## A screen of crystals that contain indium for a chosen band gap

Which of 12 crystals that contain indium has a band gap of 2.14 eV, within 0.09 eV? The band gap is calculated for one candidate at a time with PBEsol in SIESTA. All structures used here were relaxed beforehand with r2SCAN. For all candidates, the mean atomic mass is known in advance, as given in the following table.

```
candidate	mean atomic mass (u)
In6FeOs (Pmn2_1)	117
In4Ag3 (I4/mmm)	112
Rb2InAgCl6 (Fm-3m)	61
AlIn4Sb5 (R3m)	110
Sc2GaInO6 (R3)	37
ScAlIn2O6 (P-6m2)	40
Sc2Al3InN6 (C2/m)	31
Sc4In3N7 (C2/m)	44
AlGa3InN5 (Cm)	42
AlGaIn2P4 (Cm)	56
ZrIn2PbO6 (R32)	62
Al3In5N8 (P3m1)	48
```

Earlier results for crystals that contain indium show a tendency for the band gap to be smaller when the mean atomic mass is higher. This is used to guide the selection.

Starting with AlIn4Sb5, we obtain a band gap of 0.00 eV.

The result lies below the target. Moving to a lower mean atomic mass, we calculate ScAlIn2O6 (mean atomic mass 40 u) and find 2.14 eV.

This crystal is therefore the one that was sought, and the search ends after two runs.